Target: a mean nearest-neighbour distance of 2.36 Å, within 0.03 Å, among 16 crystals that contain gallium. Candidates were calculated one by one with r2SCAN in VASP. For all candidates the mean atomic mass is already available:

\begin{tabular}{lrr}
\hline
candidate & structure & mean atomic mass (u) \\
\hline
Al2Ga5Ge & P3m1 & 59.40 \\
Al2Ga3InAs3N3 & P31m & 53.73 \\
Ga2BSbAs2 & I-4m2 & 70.31 \\
Al2GaP2N & Imm2 & 33.27 \\
Ga3InAs4 & I-42m & 77.96 \\
GaAlAs2 & Pmn2\_1 & 61.64 \\
Ga8Sb7P & P3m1 & 90.07 \\
AlGa3Sb2As2 & Pmm2 & 78.69 \\
ScAlGaInN4 & Pm & 39.06 \\
LiGaSiO4 & C2/m & 24.11 \\
GaInSbN & Pmm2 & 80.08 \\
ZnAlGaO4 & I-4 & 32.30 \\
Li2Ga2TeS3 & C2 & 47.14 \\
Sc4GaN5 & R3m & 31.96 \\
ScGaIn2O6 & Cm & 44.03 \\
AlGa2Sb2P & P3m1 & 73.49 \\
\hline
\end{tabular}

Earlier results for crystals that contain gallium suggest that the mean nearest-neighbour distance is mostly larger where the mean atomic mass is higher, and the search uses this as a guide. First up is Sc4GaN5: its mean nearest-neighbour distance comes out at 2.06 Å. Below the target, hence a higher mean atomic mass: Al2Ga3InAs3N3, with 53.73 u, gives 2.10 Å. The result is below the target, so we moved to AlGa2Sb2P, whose mean atomic mass is higher at 73.49 u. It gives 2.51 Å. From the last two runs, a linear estimate points to a mean atomic mass of about 66.26 u. Ga2BSbAs2, with 70.31 u, is closest among the rest and yields 2.36 Å. That identifies the crystal sought, and no further candidates are needed.